We look for the biaxial strain in the (001) plane at which the lattice thermal conductivity at 300 K of Mg4ZnO5 (I4/mmm) reaches 16 W/(m K), within 1 W/(m K), using r2SCAN in VASP. Runs can only be done at -1.2, 0, +1.2 and +2.4 %.

First, at 0 %: 22 W/(m K).

This lies above the target. A second run at +2.4 % sets the direction and gives 16 W/(m K). This lies within the tolerance of the target, so the search ends after two runs.